**Band gap as a selection criterion for crystals that contain germanium**

Calculations with HSE06 in the unnamed code are carried out on 11 crystals that contain germanium, one at a time, to find one with a band gap of 2.91 eV, within 0.10 eV. The atomic positions and cell parameters were fixed at the result of a preceding relaxation with PBE.

Each candidate is listed below together with its mean atomic mass, which is already known.

| candidate | structure | mean atomic mass (u) |
|---|---|---|
| Zr2HfGeO8 | Amm2 | 46.8 |
| Si3GeSn4O16 | Imm2 | 37.0 |
| Ti3GeO8 | P2/m | 28.7 |
| Si7Ge | Pmm2 | 33.7 |
| RbGeIBr2 | P4/mmm | 89.0 |
| Ge4Te2SeS | P2/m | 82.1 |
| SiGeO4 | Cmmm | 27.5 |
| MgGeSn2O6 | R3 | 43.0 |
| GeC7 | P-43m | 19.6 |
| SiGe3 | R3m | 61.5 |
| SiGe2PbO8 | Pmmm | 42.4 |

Earlier results for crystals that contain germanium show that those with a higher mean atomic mass mostly have a smaller band gap. This relation is used to guide the choice of candidates. Starting with SiGe3, the result obtained is 0.90 eV. Being below the target, this result points to a crystal with a lower mean atomic mass. SiGeO4, whose mean atomic mass is 27.5 u, gives 4.69 eV. On a linear estimate from the last two results, the target corresponds to a mean atomic mass of about 43.5 u. The candidate nearest to this is MgGeSn2O6, at 43.0 u, and the calculation gives 2.96 eV. With this result the search is complete after three runs. The crystal matches 2.91 eV within the tolerance.